**Finding the share of S replaced by Se that gives WS2 (single layer) a chosen band gap**

The question was at which share of S replaced by Se the band gap of WS2 (single layer) reached 2.079 eV, within 0.005 eV. We answered it with GFN1-xTB calculations in tblite. The available settings were 0, 16.7, 66.7, 83.3 and 100 %. No others could be used.

First we tried 0 %. That gave 2.159 eV.
The first run sat at the edge of the available settings, and its value came out too high. That left one side to search. 66.7 % came next and gave 2.082 eV.
This lay within the tolerance of the target, so we stopped.